For Hg2SeS (P3m1), I need the biaxial strain in the (0001) plane that brings the volume per atom to 27.34 Å³, within 0.04 Å³. The runs use WC in SIESTA. Runs are possible at -3, -2, -1 and 0 % only.

Starting point 0 %. Result: 27.89 Å³.
I need to correct a value that is too high. Given that stretching a crystal usually gives it more volume, the setting to try is -2 %. It yields 27.34 Å³.
This is close enough to 27.34 Å³. The search ends after two runs.